Find one of 11 zinc-doped crystals whose change in volume per atom is 1.58 %, within 0.08 %. You compute the candidates one after another using SevenNet-0 in SevenNet. Previous calculations supply the distance to the site's neighbours of all candidates, listed below.

| candidate | crystal structure | defect | mean distance to neighbours (Å) |
|---|---|---|---|
| AlIn2Sb2As | P3m1 | Zn-doped, cell of 24 atoms | 2.6597 |
| Al2Cu | antifluorite | Zn-doped, cell of 24 atoms | 2.5297 |
| Al5GaSb2As4 | Cm | Zn-doped, cell of 24 atoms | 2.5332 |
| LaAl3Au | I4mm | Zn-doped, cell of 25 atoms | 2.6570 |
| NbFeO4 | I-4m2 | Zn-doped, cell of 48 atoms | 2.1288 |
| Al10WMo | P312 | Zn-doped, cell of 48 atoms | 2.7954 |
| CdS | NiAs type | Zn-doped, cell of 36 atoms | 2.6711 |
| V3Ga | Pm-3n | Zn-doped, cell of 32 atoms | 2.6962 |
| LiH | I4/mmm | Zn-doped, −1% biaxial strain in the (001) plane, cell of 54 atoms | 1.8627 |
| AlNi6Cu | P4/mmm | Zn-doped, cell of 32 atoms | 2.5189 |
| Al2SiO5 | Pnnm | Zn-doped, cell of 32 atoms | 2.1021 |

Among zinc-doped crystals, those with a larger distance to the site's neighbours mostly have a smaller change in volume per atom in earlier results, and this guides our choice. You start with Zn-doped Al10WMo, which gives -0.04 %. The value is too low. Next is Zn-doped NbFeO4, whose distance to the site's neighbours of 2.1288 Å is smaller, and the result is 0.32 %. That is too low, so the next candidate has a smaller distance to the site's neighbours: Zn-doped LiH, with 1.8627 Å. It gives 1.58 %. That matches the target of 1.58 %, and the search ends after three runs.